Selection by longitudinal speed of sound within a set of crystals that contain germanium

The goal is to find, among 12 crystals that contain germanium, a crystal with a longitudinal speed of sound of 5.477 km/s. A deviation of 0.100 km/s is accepted. The longitudinal speed of sound of each candidate is computed separately with r2SCAN in the unnamed plane-wave code. The candidates and their mean nearest-neighbour distances, known from earlier calculations, are shown in the table below.

| candidate | structure | mean nearest-neighbour distance (Å) |
|---|---|---|
| Mg4SiGeO8 | F-43m | 1.81 |
| Si7Ge4Sn | Cm | 2.39 |
| Ge11Pb | P3m1 | 2.49 |
| ScGa11Ge6O30 | P1 | 1.82 |
| ScGaSiGeO7 | P1 | 1.74 |
| LuNbSiGeO8 | I-4m2 | 1.76 |
| Si3Ge | Fmm2 | 2.36 |
| GeSe | rock salt | 2.81 |
| Ge3Sn2C | Imm2 | 2.24 |
| Cu2GeTe3 | Imm2 | 2.57 |
| WMoSi2Ge2 | P4/mmm | 2.62 |
| GeTe | R3m | 2.81 |

For crystals that contain germanium, earlier results link the mean nearest-neighbour distance and the longitudinal speed of sound. Where the mean nearest-neighbour distance is larger, the longitudinal speed of sound is mostly lower. This guides the selection.

1. The search begins with GeTe, which gives a longitudinal speed of sound of 3.262 km/s.
2. The target is higher than this result. A candidate with a smaller mean nearest-neighbour distance is therefore chosen. Si3Ge, at 2.36 Å, gives 7.077 km/s.
3. From a linear estimate through the last two points, the target lies at a mean nearest-neighbour distance of about 2.55 Å. Cu2GeTe3, at 2.57 Å, comes closest and returns 3.847 km/s.
4. The target is estimated at a mean nearest-neighbour distance of about 2.46 Å by a straight line through the last two points, and Ge11Pb, with 2.49 Å, is the closest remaining choice. It gives 4.608 km/s.
5. A straight line through the last two results puts the target at a mean nearest-neighbour distance of about 2.40 Å. Of the crystals left, Si7Ge4Sn comes nearest with 2.39 Å, and it gives 6.476 km/s.

The search does not find the wanted crystal. Its mean nearest-neighbour distance is expected between 2.39 Å and 2.49 Å, according to the results and the guiding rule. No untried candidate has a mean nearest-neighbour distance in that interval. The best result so far belongs to Ge11Pb, with 4.608 km/s. This conclusion rests on five runs in total.